### Looking through crystals of space group P4/mmm for a given longitudinal speed of sound

Of 12 crystals of space group P4/mmm, I want the one whose longitudinal speed of sound is 4.865 km/s, within 0.200 km/s. Calculations with PET-OMat-S in UPET 0.3.1 are done for one candidate at a time. Below, the candidates are listed with their mean nearest-neighbour distance, taken from earlier calculations.

```json
[
  {"candidate": "NaSmS2", "mean nearest-neighbour distance (Å)": 2.77},
  {"candidate": "AlCu2Mo3", "mean nearest-neighbour distance (Å)": 2.66},
  {"candidate": "Al3PtRu2", "mean nearest-neighbour distance (Å)": 2.59},
  {"candidate": "Al4CuRh", "mean nearest-neighbour distance (Å)": 2.54},
  {"candidate": "TaVC2", "mean nearest-neighbour distance (Å)": 2.17},
  {"candidate": "Zr2TiNbN4", "mean nearest-neighbour distance (Å)": 2.24},
  {"candidate": "Ta2NbMo3", "mean nearest-neighbour distance (Å)": 2.80},
  {"candidate": "CrCuTe2", "mean nearest-neighbour distance (Å)": 2.80},
  {"candidate": "HfTa3C4", "mean nearest-neighbour distance (Å)": 2.24},
  {"candidate": "CaPbBi2", "mean nearest-neighbour distance (Å)": 3.49},
  {"candidate": "Mn6Co2CN", "mean nearest-neighbour distance (Å)": 2.05},
  {"candidate": "TiVN2", "mean nearest-neighbour distance (Å)": 2.10}
]
```

Among crystals of space group P4/mmm, the mean nearest-neighbour distance and the longitudinal speed of sound have mostly moved in opposite directions in earlier results: where the mean nearest-neighbour distance is larger, the longitudinal speed of sound is usually lower. The search uses this as a guide.

Starting with HfTa3C4, the longitudinal speed of sound is 6.235 km/s. That is too high, so the next candidate should have a larger mean nearest-neighbour distance: Al4CuRh, with 2.54 Å. It gives 6.085 km/s. Since the value is too high, a larger mean nearest-neighbour distance is needed. Ta2NbMo3 has 2.80 Å and gives 4.929 km/s. With this, the crystal that meets the target of 4.865 km/s is found, and the search ends.